The question is at which strain along [1-100] under uniaxial stress the band gap of BN (P-6m2) reaches 4.045 eV, within 0.002 eV. I answered it with GFN1-xTB calculations in tblite 0.8.0. The calculations can only be done at -4.5, -3, -1.5 and 0 %. Any answer has to come from that set.

First run: 0 %, giving 3.971 eV.

Since the first run used an extreme setting and its value was too low, the search can only move one way from there. The next run, with -1.5 %, gave 4.009 eV.

Drawing a straight line through the last two results puts the target at roughly -2.9 %. The closest available setting, -3 %, gives 4.040 eV.

Still not there, though the change went the right way. The next run, at -4.5 %, gives 4.052 eV.

So the search ends without a match. The results for -4.5 % and -3 % bracket 4.045 eV, but both are outside the tolerance. The nearest is -3 % at 4.040 eV, and a linear interpolation suggests the target would be reached at about -3.6 %.